We are looking for a crystal among 10 crystals of 5 elements whose band gap is 1.4 eV, to within 0.1 eV. Each candidate is calculated with PBE in GPAW 26.7.0, one after the other. Before these calculations, the structures had already been relaxed with PBEsol.

The candidates and their known mean atomic mass are listed in the table.

| candidate | structure | mean atomic mass (u) |
|---|---|---|
| MnCdCu4Si2Se8 | Pm | 69.34 |
| SrMgHfTiO6 | Pmmm | 43.43 |
| BaSrZrTiO6 | P4/n | 46.00 |
| KLaSnBiO6 | F-43m | 60.17 |
| BaSrWMoO6 | P4mm | 60.07 |
| Zn3AlGa2In3O12 | Cm | 42.81 |
| NiPd6PtSi4Ge4 | Cm | 80.95 |
| KBe2BO3F2 | R32 | 17.10 |
| BaSrZrRuO6 | F-43m | 51.32 |
| CsLuScAsC | P4mm | 87.95 |

We let earlier results guide the search. For crystals of 5 elements, those with a higher mean atomic mass have mostly shown a smaller band gap.

The first candidate is CsLuScAsC, and its band gap comes out as 0.6 eV.

The target lies higher, so we went to a crystal with a lower mean atomic mass: NiPd6PtSi4Ge4, at 80.95 u, which gives 0.0 eV.

For NiPd6PtSi4Ge4 the value went the wrong way, which shows that the mean atomic mass alone does not decide the outcome. Since the value is too low, we picked MnCdCu4Si2Se8, which has a lower mean atomic mass of 69.34 u. The result is 0.6 eV.

Drawing a straight line through the last two results, we expect the target at a mean atomic mass of roughly 53.86 u. BaSrZrRuO6, with 51.32 u, is the nearest remaining candidate and gives 0.0 eV.

This is a step away from the target. BaSrZrRuO6 does not follow the rule of thumb, so the mean atomic mass cannot be the whole story. Since the value is too low, we picked Zn3AlGa2In3O12, which has a lower mean atomic mass of 42.81 u. The result is 1.4 eV.

The result lies close enough to 1.4 eV, which makes this crystal the one we wanted. The search ended after five runs.